Which of 9 films with (10-10) faces has an electron affinity of 4.1 eV, within 0.1 eV? The electron affinity is calculated for one candidate at a time with LDA in CP2K 2026.2. Before these calculations, all crystal structures had been relaxed with r2SCAN. Earlier calculations give the band gap for each candidate. They are listed below.

```
candidate          crystal structure             film  band gap (eV)
Mg3Se2S(10-10)                 P-3m1            9.8 Å           0.43
Cs2ScCoBr6(10-10)              P-3m1            6.6 Å           0.58
SiC(10-10)                    P6_3mc  8.0 Å, H-capped           2.79
CsCaBr3(10-10)              P6_3/mmc           13.4 Å           4.12
Al2GaB3N6(10-10)                P31m            8.6 Å           2.78
AlGaInAs3(10-10)              P6_3mc           10.6 Å           0.77
MgTe(10-10)                 wurtzite           15.8 Å           2.25
InSb(10-10)                 wurtzite           15.9 Å           0.29
MgO(10-10)                  wurtzite            5.7 Å           2.74
```

Among films with (10-10) faces, those with a larger band gap mostly have a smaller electron affinity. Earlier results show this. The search uses it.

The first calculation, for MgO(10-10), gives 3.0 eV. This is below the target. A candidate with a smaller band gap is needed, and Cs2ScCoBr6(10-10) (0.58 eV) is chosen. It gives 2.6 eV. Against the rule of thumb, Cs2ScCoBr6(10-10) moved the result further from the target. The band gap alone does not settle it. The search continues. To bring the value up, InSb(10-10) is chosen for its smaller band gap of 0.29 eV. It yields 4.4 eV. Joining the last two results with a straight line gives a target band gap of about 0.34 eV. Next is Mg3Se2S(10-10), the closest left at 0.43 eV. It gives 4.1 eV. This crystal matches the target. The search ends after four runs.